Searching crystals that contain yttrium for a wanted effective electron mass

Using revPBE in SIESTA, candidates among 11 crystals that contain yttrium are calculated one by one until one has an effective electron mass within 0.040 mₑ of 0.289 mₑ. All structures come from an earlier relaxation with PBEsol, a different method. Given data: the band gap of every candidate, taken from earlier calculations.

| candidate | structure | band gap (eV) |
|---|---|---|
| YSc4In3N8 | Pm | 1.21 |
| LaYGa2O6 | P4/mmm | 3.11 |
| LaY2H6F3 | R-3m | 1.83 |
| Y2SiGeO7 | Cm | 4.74 |
| LaYAl2O6 | R32 | 4.65 |
| Lu2YAlO6 | I4/m | 3.09 |
| YTaO4 | P2_1 | 3.15 |
| KY3TeSeS3 | P-6 | 1.21 |
| Y2AgAuO4 | P-6m2 | 2.53 |
| YSc2AlN4 | Cm | 0.39 |
| YScGaN3 | P3m1 | 0.80 |

Guide for the choice: in earlier results for crystals that contain yttrium, the effective electron mass is mostly larger where the band gap is larger. The search begins with Y2SiGeO7, which gives 0.498 mₑ. To bring the value down, LaYAl2O6 is taken next, since its band gap is smaller (4.65 eV). The result is 1.329 mₑ. Against the rule of thumb, LaYAl2O6 moved the value away from the target. The band gap alone does not decide, and the search goes on. Since the value is too high, the search moves to a smaller band gap. The choice is YScGaN3 (0.80 eV), which gives 0.360 mₑ. The straight line through the last two points meets the target at a band gap near 0.52 eV. The candidate closest to this is YSc2AlN4 (0.39 eV): 0.265 mₑ. That matches the target of 0.289 mₑ, and the search stops after four runs.